Among 12 crystals of space group Cm I want to find one with a maximum zone-centre phonon frequency without LO shift of 269 cm⁻¹, within 8 cm⁻¹. The maximum zone-centre phonon frequency without LO shift is computed with PET-OMat-S+D3(BJ) in UPET for one candidate after another. I start from the bulk modulus of the candidates, which is known from earlier calculations:

| candidate | bulk modulus (GPa) |
|---|---|
| W4TeSe6S | 55.3 |
| Al2Ga5InP8 | 80.5 |
| ZnAlCuSe3 | 67.7 |
| Ga5InSe4S2 | 30.8 |
| Al2Ga5InAs8 | 64.9 |
| Cd4TeSeS2 | 49.7 |
| AlGa4As5 | 67.8 |
| ZrHf3Se3S5 | 39.1 |
| Al2Ga5InSb8 | 50.1 |
| Sc2BiSbTe2Se4 | 43.8 |
| Zn2Hg3Te4Se | 43.8 |
| In3Sb3Te8Se | 37.2 |

Earlier results tell me that, for crystals of space group Cm, the maximum zone-centre phonon frequency without LO shift mostly follows the bulk modulus. This guides which candidate I try next. My first choice is ZnAlCuSe3, with a result of 384 cm⁻¹. That is too high, so I turn to a crystal with a lower bulk modulus: Cd4TeSeS2, at 49.7 GPa. It gives 267 cm⁻¹. This is close enough to the target of 269 cm⁻¹, so I stop here with this crystal after two runs.